The band gap of ZrHfO4 (Cmmm) is to reach 6.98 eV, within 0.02 eV, by a suitable choice of biaxial strain in the (001) plane. Calculations with GLLB-SC in GPAW 26.7.0 find it. All crystal structures had first been relaxed with PBEsol. Runs are possible only at -3, -2, -1 and 0 %.

At 0 %, the first run gives 6.72 eV. The first run, at an end of the range, falls short, so the remaining candidates all lie on one side of it. The next, -1 %, yields 6.85 eV. Drawing a straight line through the last two points puts the target near -2.0 %. We run the nearest setting, -2 %, and get 6.99 eV. This matches 6.98 eV within the tolerance, which ends the search.

The following table summarizes every run described above, in order.

```
strain (%)  band gap (eV)
0                    6.72
-1                   6.85
-2                   6.99
```